The search covers 12 crystals that contain silicon and seeks a density of 6.42 g/cm³, within 0.30 g/cm³. The density of each candidate is calculated separately with r2SCAN in GPAW. For all candidates, the mean atomic mass is already available, as listed below.

| candidate | structure | mean atomic mass (u) |
|---|---|---|
| SiGe3Sn2 | P3m1 | 80.6 |
| RuSi | P6_3/mmc | 64.6 |
| Hf3NiSi4 | Pm | 88.3 |
| Pd2Pt2SiGe3 | I4mm | 106.1 |
| ZrWSi4 | P2 | 64.6 |
| ScNbSi2O8 | I-4m2 | 26.8 |
| SiGe | P-6m2 | 50.4 |
| Si11C | Pmm2 | 26.7 |
| Zn2SiGeP4 | Pc | 44.4 |
| Na2SrSiS4 | I-4 | 36.2 |
| SiPb3O8 | Immm | 64.8 |
| Li2SiN2 | I4/mmm | 14.0 |

Among crystals that contain silicon, a higher mean atomic mass mostly goes with a higher density, according to earlier results. The search makes use of this. The calculation for Li2SiN2, taken first, yields 1.66 g/cm³. To raise the value, the next candidate is SiGe, with a higher mean atomic mass of 50.4 u. Its result is 3.90 g/cm³. From a linear estimate, the target corresponds to a mean atomic mass of about 91.3 u. The search continues with Hf3NiSi4, whose mean atomic mass of 88.3 u is nearest, and obtains 9.01 g/cm³. A linear estimate from the last two results puts the target near a mean atomic mass of 69.1 u. The nearest remaining candidate is SiPb3O8 (64.8 u), which yields 8.72 g/cm³. The result lies above the target. The search therefore moves to RuSi, whose mean atomic mass is lower at 64.6 u, and obtains 6.37 g/cm³. This crystal matches the target 6.42 g/cm³, so the search stops here after five runs.